Degree of spin polarisation near the Fermi level target across crystals that contain molybdenum

Search across 9 crystals that contain molybdenum. Target degree of spin polarisation near the Fermi level: 73.2 % ± 2.0 %. Each candidate is run with r2SCAN+rVV10 in VASP. Before this step, each structure was relaxed with rev-vdW-DF2.

Candidates with their known mean atomic mass:

| candidate | structure | mean atomic mass (u) |
|---|---|---|
| Mo2GePbTe6 | R3 | 124 |
| MoSn2Se6 | C2/m | 90 |
| ReMoSe4 | P-6m2 | 100 |
| VMoTe2Se2 | P-6m2 | 93 |
| VMoS4 | P-6m2 | 46 |
| ZrVMoS6 | P3m1 | 48 |
| ReMoTe4 | P-6m2 | 132 |
| TiMoTe2S2 | P-6m2 | 77 |
| MoSnCl4 | P2/m | 59 |

Earlier results for crystals that contain molybdenum show that a higher mean atomic mass mostly comes with a higher degree of spin polarisation near the Fermi level. This guides the choice of candidate.

1. The first crystal calculated is VMoS4, with a degree of spin polarisation near the Fermi level of 51.5 %.
2. The result is below target, so MoSnCl4, with a higher mean atomic mass of 59 u, is next. It gives 9.8 %.
3. MoSnCl4 goes the wrong way. Mean atomic mass alone does not decide the outcome. Result too low. Next candidate ReMoTe4, mean atomic mass 132 u, higher than before. Result 77.8 %.
4. A straight line through the last two results puts the target at a mean atomic mass of about 127 u. Closest remaining: Mo2GePbTe6 (124 u), giving 72.0 %.

Target met. This crystal ends the search after four runs.